# Finding the strain along [001] under uniaxial stress at which BN (Fmm2) reaches a wanted volume per atom

Using tblite 0.8.0 with GFN1-xTB, we search for the strain along [001] under uniaxial stress at which the volume per atom of BN (Fmm2) equals 9.21 Å³, allowing 0.01 Å³. Runs can be performed at -3, -2, -1 and 0 %, but not at any intermediate setting.

We start at 0 %, which gives 9.29 Å³.

The value we have is too high, and stretching a crystal usually gives it more volume. This places the next run at -1 %, which returns 9.21 Å³. This lies within the tolerance, which completes the search.